Which of 10 crystals that contain aluminium has a band gap of 0.87 eV, within 0.10 eV? The band gap is calculated with SCAN in VASP, one candidate at a time. Structural relaxation used a different method, HSE06. The table gives the known mean atomic mass for every candidate.

| candidate | structure | mean atomic mass (u) |
|---|---|---|
| AlGaAg2S4 | P222_1 | 55.1 |
| NbAlO4 | P2_12_12 | 30.6 |
| Al5Ga3Sb4As4 | Cm | 70.7 |
| AlCu2BS4 | I-4 | 36.6 |
| Y2ScAlO6 | C2/m | 34.6 |
| Ba2AlRuO6 | Fm-3m | 49.9 |
| Sc3AlGa4As8 | Pm | 65.0 |
| BaZrAl2O6 | R32 | 37.9 |
| AlGa3Ag4Te8 | C2 | 105.5 |
| BaCaAlRuO6 | F-43m | 40.1 |

Earlier results show a pattern for crystals that contain aluminium. Those with a higher mean atomic mass mostly have a smaller band gap, which guides the next pick. First: Y2ScAlO6, with a band gap of 4.85 eV. Above the target. A higher mean atomic mass is tried with AlGa3Ag4Te8 (105.5 u), which gives 0.66 eV. Below the target. A lower mean atomic mass is tried with Sc3AlGa4As8 (65.0 u), which gives 0.91 eV. This is the crystal the search was for, and no further candidate is checked.